Tuning the mean nearest-neighbour distance of PbSe (rock salt) by biaxial strain in the (111) plane

This entry determines the biaxial strain in the (111) plane at which the mean nearest-neighbour distance of PbSe (rock salt) reaches 3.089 Å, within 0.002 Å, using PBE calculations in VASP 6.6.1. Calculations are available only at the following settings: -2, -1, 0, +1 and +2 %.

The search begins at 0 %, with a result of 3.109 Å.

The value so far is too high. Since stretching a crystal usually moves its atoms apart, the next setting is -2 %, on the side this points to. It gives 3.089 Å.

That result meets the target of 3.089 Å within the tolerance, so no further runs are needed.